Searching films that contain silicon for a target ionisation energy

We search 10 films that contain silicon for an ionisation energy of 4.272 eV, with a tolerance of 0.080 eV, calculating one candidate at a time with WC in SIESTA. Each crystal structure was first relaxed with PBE, and the calculations were then performed on the relaxed structures.

The following table gives the band gap for each candidate, as found in earlier calculations.

| candidate | crystal structure | film | band gap (eV) |
|---|---|---|---|
| Si2GeC(11-20) | R3m | 3.5 Å | 0.602 |
| Mg2SiSnN4(100) | I-4 | 4.7 Å | 0.725 |
| Y2Si2O7(110) | – | 11 Å, O at the surface | 4.331 |
| LaSi(010) | Pnma | 4.0 Å | 0.219 |
| Si4Ge2SnC3(11-20) | R3m | 3.5 Å | 0.571 |
| Si2Sn(010) | Imm2 | 12.4 Å, H-capped | 0.564 |
| Y2Si2SO6(110) | – | 11 Å, S at the surface | 4.175 |
| Si5Ge(11-20) | P3m1 | 5.9 Å, H-capped | 1.441 |
| SiGe3Sn2(11-20) | P3m1 | 4.2 Å, H-capped | 1.733 |
| SiC(11-20) | wurtzite | 6.2 Å, H-capped | 3.334 |

Earlier results for films that contain silicon show that those with a larger band gap mostly have a higher ionisation energy, and we use this to guide the choice.

Our first candidate, Si5Ge(11-20), gives 4.772 eV.

The result is above the target, so we move to a crystal with a smaller band gap. We choose Mg2SiSnN4(100) (0.725 eV), which gives 4.302 eV.

As this falls within the tolerance, the search ends with this crystal, after two runs in total.